Which of these 8 crystals of space group P-3m1 has a formation energy of -0.467 eV/atom, within 0.040 eV/atom? We find out by running PBE+D3(BJ) in VASP on one candidate at a time.

We start with what we have, the mean atomic mass of every candidate:

| candidate | mean atomic mass (u) |
|---|---|
| Ga4TeSe3 | 80 |
| Cu2Sb2Te5 | 112 |
| Zr5Se8S2 | 77 |
| ZrSn2S6 | 58 |
| TiSn2Se6 | 84 |
| ZrSnO4 | 46 |
| MnAg2SiO4 | 45 |
| In2CdSnO4 | 66 |

We lean on a trend from earlier results. In crystals of space group P-3m1, the ones with a higher mean atomic mass mostly show a higher formation energy, and that tells us where to look. We try In2CdSnO4 first and find -0.988 eV/atom. Too low. We move to a higher mean atomic mass and take Ga4TeSe3, whose mean atomic mass is 80 u. It gives -0.473 eV/atom. That matches what we want, so this crystal is our answer.